For Si (diamond), the biaxial strain in the (001) plane is sought at which the volume per atom equals 20.02 Å³ to within 0.05 Å³. The runs were made in CP2K with LDA. Calculations can be carried out only at the following settings: -2, -1, 0, +1 and +2 %.

A first run was made at 0 %, giving 19.57 Å³. Because stretching a crystal usually gives it more volume, a value that is too low indicates on which side the next setting should lie. The run is therefore made with +2 %. It gives 20.04 Å³.

This agrees with the target of 20.02 Å³ within the tolerance. The search is therefore completed, after two runs. By interpolation between the runs, a value of exactly 20.02 Å³ is expected at about +1.91 %.